Which biaxial strain in the (001) plane gives Li2SiO3 (Cmc2_1) a density of 2.524 g/cm³? A deviation of up to 0.008 g/cm³ is accepted. The density is calculated with rev-vdW-DF2 in CP2K. Only -3.6, -2.4, -1.2 and 0 % are open to calculation.

We start at 0 % and get 2.499 g/cm³.

The result is too low, and stretching a crystal usually lowers its density. So -1.2 % is the next setting. It yields 2.540 g/cm³. -1.2 % and 0 % are neighbours, and the target of 2.524 g/cm³ falls between their results. Neither is close enough. The better of the two is -1.2 %, at 2.540 g/cm³. Between them, a straight line crosses 2.524 g/cm³ at about -0.7 %.